Using PBE+D3(BJ) in GPAW 26.7.0, runs at several settings of the biaxial strain in the (0001) plane are made until the mean nearest-neighbour distance of GaInS2 (P-6m2) lies within 0.0010 Å of 2.4356 Å. The available settings are limited to -1, 0, +1 and +2 %.

We start at 0 %, which gives 2.4449 Å. Given that stretching a crystal usually moves its atoms apart and that the present value is too high, the next run uses -1 %. Its result is 2.4359 Å. With this result inside the tolerance, the search is complete after two runs.